### Identifying a crystal of suitable minimum direct gap among crystals that contain sulfur

This section searches 9 crystals that contain sulfur for a minimum direct gap of 2.990 eV, with a tolerance of 0.050 eV. Each candidate is calculated in turn with PBE using VASP. For each candidate, the formation energy is known from earlier calculations and is given below.

| candidate | formation energy (eV/atom) |
|---|---|
| Zn5BeTeS5 (P3m1) | -0.735 |
| BeCd3Se2S2 (P3m1) | -0.593 |
| Zn3Se2S (Cmcm) | -0.519 |
| Zn2SO4 (P2/c) | -1.166 |
| ZnGa4HgS8 (C2) | -0.617 |
| BaS (rock salt) | -2.122 |
| Na4SeS (Amm2) | -0.969 |
| Cd4Pb2TeS5 (P3m1) | -0.481 |
| NbCu3S4 (P-43m) | -0.623 |

For crystals that contain sulfur, earlier results indicate that the formation energy and the minimum direct gap mostly move in opposite directions: a higher formation energy tends to accompany a smaller value of minimum direct gap. The choice of candidates follows this.

First, Cd4Pb2TeS5 is calculated, giving a minimum direct gap of 1.085 eV. The result lies below the target. The search therefore moves to Zn2SO4, whose formation energy is lower at -1.166 eV/atom, and obtains 3.021 eV. This crystal fulfils the condition, which concludes the search.